Determination of the strain along [001] under uniaxial stress at which BiSbTe2Se (Cm) attains a specified volume per atom

The aim is to find the strain along [001] under uniaxial stress at which BiSbTe2Se (Cm) has a volume per atom of 30.988 Å³, to within 0.009 Å³. Calculations were performed with PET-OMat-S+D3(BJ) using UPET. Results exist for the settings -1.5, -1, -0.5 and 0 % only. Intermediate settings were not computed.

The run at 0 %, the first of the series, gives 31.063 Å³.

As stretching a crystal usually gives it more volume, and the value obtained so far was too high, the search continued with −0.5 %. The result was 30.992 Å³. This value lies within the tolerance of the target, and the search stops after two runs.